**Locating, among crystals of two elements, a crystal of given density**

Among 10 crystals of two elements, I looked for one with a density of 7.42 g/cm³ within 0.40 g/cm³, calculating the density with PBEsol in VASP for one candidate at a time. The mean atomic mass of each candidate is already known and is listed in the table below.

| candidate | structure | mean atomic mass (u) |
|---|---|---|
| TaSn | rock salt | 149.8 |
| OsMo | WC type | 143.1 |
| Co2Pd | CdI2 type | 74.8 |
| GeSn2 | P6_3/mmc | 103.3 |
| BaH2 | Pnma | 46.4 |
| LuTl3 | Cu3Au type | 197.0 |
| Si4B | Im-3m | 24.6 |
| ScGa3 | Cu3Au type | 63.5 |
| InSe | P2/m | 96.9 |
| TlAu | P4/mmm | 200.7 |

The choice of candidates was guided by earlier results for crystals of two elements, in which a higher mean atomic mass was mostly accompanied by a higher density. I started the search with BaH2, whose density came out as 4.32 g/cm³. The result lies below the target, which calls for a higher mean atomic mass. I took InSe, at 96.9 u, and its calculation gave 6.24 g/cm³. A straight line through the last two results puts the target at a mean atomic mass of about 127.9 u. Of the remaining candidates, OsMo comes closest, at 143.1 u, and it gave 16.29 g/cm³. A linear estimate from the last two results places the target near a mean atomic mass of 102.3 u. The nearest remaining candidate is GeSn2, with 103.3 u, which gave 7.29 g/cm³. This crystal is therefore the one I was looking for.